**Setting the minimum direct gap of Sc2Ge2Te5 (P-3m1) by adjustment of strain along [1-100] under uniaxial stress**

At which strain along [1-100] under uniaxial stress does the minimum direct gap of Sc2Ge2Te5 (P-3m1) come to 0.71 eV, within 0.01 eV? Calculations with rev-vdW-DF2, performed in VASP, are used to answer this. Only the following settings can be evaluated: -4.5, -3, -1.5 and 0 %.

The first run, at 0 %, gives 0.78 eV. The first run used the setting at one end of the available range, and its result was too high. Only settings on one side therefore remain, and the next run uses −3 %. It gives 0.71 eV. This is within the tolerance of the target, and the search ends.